We look for an electron affinity of 4.54 eV, within 0.03 eV, among 12 films that contain aluminium. Each candidate is calculated in turn with PBE in GPAW.

For each candidate, the band gap is already available from earlier work. The table lists them.

```
candidate           crystal structure                    film  band gap (eV)
Al2GaIn2As5(010)                   Cm                   8.4 Å           1.22
AlCuTe2(110)                    I-42d                   4.3 Å           1.88
AlGaIn2Sb4(010)                    Cm                   6.8 Å           0.23
AlGa2SbAs2(11-20)                P3m1                   8.3 Å           0.94
AlIn2As3(100)                   I-4m2                   4.3 Å           1.55
InAlN2(110)                     I-42d                  10.1 Å           0.95
AlIn4SbP4(010)                     Cm                   6.3 Å           0.63
AlP(10-10)                   wurtzite                  16.8 Å           1.82
AlInP2(11-20)                     R3m                  12.1 Å           1.34
YAl3N4(010)                        Cm                   8.2 Å           1.89
Al5B5Sb2As8(11-20)                  –  9 Å, Sb at the surface           0.41
Al3AsP2(010)                     Imm2                  11.7 Å           1.08
```

Among films that contain aluminium, a larger band gap has mostly gone with a smaller electron affinity in earlier results. The search uses this to pick candidates.

1. We start with AlIn2As3(100). Its electron affinity comes out as 3.62 eV.
2. Since the value lies below the target, we take AlIn4SbP4(010), whose band gap is smaller at 0.63 eV. Its result is 4.54 eV.

The result is within the tolerance. This is the crystal we were searching for.